Among 12 crystals that contain phosphorus, we look for one with a heat capacity at 300 K of 23.84 J/(K·mol of atoms), within 0.10 J/(K·mol of atoms). The heat capacity at 300 K is calculated with PET-OMAD-S in UPET for one candidate after another. The mean nearest-neighbour distance of each candidate is known from earlier calculations and is listed below.

```
candidate  structure  mean nearest-neighbour distance (Å)
Al2AsP          R-3m                                 2.54
Al2GaInP4      P-42m                                 2.39
NbP          WC type                                 2.53
CuPN2          I-42d                                 1.76
CaPd2P2       I4/mmm                                 2.47
In2BP3         I-4m2                                 2.30
InBP2            R3m                                 2.12
Ca2PCl          R-3m                                 2.85
MoP           I4_1md                                 2.44
In2AsP         I-42d                                 2.57
Al2GaSb2P         Cm                                 2.46
SrCaPd4P4       Cmmm                                 2.49
```

Earlier results for crystals that contain phosphorus show that those with a larger mean nearest-neighbour distance mostly have a higher heat capacity at 300 K. We use this to guide the choice. The search opens with CaPd2P2. Its heat capacity at 300 K is 23.56 J/(K·mol of atoms). This is too low, so we turn to a crystal with a larger mean nearest-neighbour distance: SrCaPd4P4, whose mean nearest-neighbour distance is 2.49 Å. It gives 23.82 J/(K·mol of atoms). This is the crystal we were looking for, and the search ends here after two runs.